Calculations with PET-OMat-S in UPET search 11 crystals of four elements for an elastic constant C44 of 18 GPa, within 3 GPa. One candidate is calculated at a time.

The mean nearest-neighbour distance of every candidate is known from earlier calculations. It is listed in the following table.

| candidate | structure | mean nearest-neighbour distance (Å) |
|---|---|---|
| MnAlCoSi | F-43m | 2.44 |
| MgPb2Te2Se | I4/mmm | 2.89 |
| NiPd2WSi2 | P3m1 | 2.55 |
| Na6InAuS4 | R-3 | 2.64 |
| ScFe2RuO6 | R3 | 2.01 |
| Al2InB2N5 | R3m | 1.72 |
| Fe3CoNiPd | P4mm | 2.49 |
| Cr4AlPbC2 | P-6m2 | 2.20 |
| RbTiPBr2 | P-6m2 | 2.69 |
| TiCo6Si3Sn3 | P3m1 | 2.47 |
| FeCoNi2Si8 | P4mm | 2.31 |

The search was guided by earlier results for crystals of four elements. In these, the elastic constant C44 is mostly lower where the mean nearest-neighbour distance is larger. The search begins with TiCo6Si3Sn3, which gives 61 GPa. This is too high. A crystal with a larger mean nearest-neighbour distance is next. This is MgPb2Te2Se, with a mean nearest-neighbour distance of 2.89 Å. It gives 13 GPa. This falls short of the target. RbTiPBr2 is chosen next, since its mean nearest-neighbour distance of 2.69 Å is smaller. The result is 18 GPa. This is the crystal that was looked for. No further crystals were checked.